A target formation energy among crystals of space group Pmm2 that contain selenium

The target is a formation energy of -0.605 eV/atom, with a tolerance of 0.020 eV/atom, among 8 crystals of space group Pmm2 that contain selenium. Each candidate is calculated in turn with LAK in VASP 6.6.1.

The mean atomic mass is already known for every candidate and is listed below.

```
candidate  mean atomic mass (u)
MgCdSeS                      62
CdHgTeSe                    130
ZnCdSeS                      72
CdHgSeS                     106
MgZnTeSe                     74
MgHgTeSe                    108
MgZn3Se4                     67
CdPbSeS                     108
```

Earlier results for crystals of space group Pmm2 that contain selenium show that those with a higher mean atomic mass mostly have a higher formation energy. This guides the choice of candidates.

The first candidate is MgZn3Se4, and its formation energy comes out as -1.033 eV/atom. Too low. The search turns to MgHgTeSe, whose mean atomic mass of 108 u is higher, and finds -0.597 eV/atom. With this result, the search has found its crystal.